**Dependence of the volume per atom of Au3Pt2 (R-3m) on the biaxial strain in the (0001) plane**

The question is at which biaxial strain in the (0001) plane the volume per atom of Au3Pt2 (R-3m) reaches 16.11 Å³, within 0.03 Å³. Calculations with HSE06 in the unnamed plane-wave code provide the answer. Only the settings -2, -1, 0, +1 and +2 % can be examined, as the runs are restricted to these values.

The value obtained at 0 %, the starting point, is 16.45 Å³. It is known that stretching a crystal usually gives it more volume. As the result so far was too high, the search continued with -1 %, yielding 16.28 Å³. Drawing a straight line through the last two points suggests a setting of about -2.0 %. The calculation at -2 %, the nearest possible value, gives 16.13 Å³. This is close enough to the target of 16.11 Å³, and the search ended after three runs.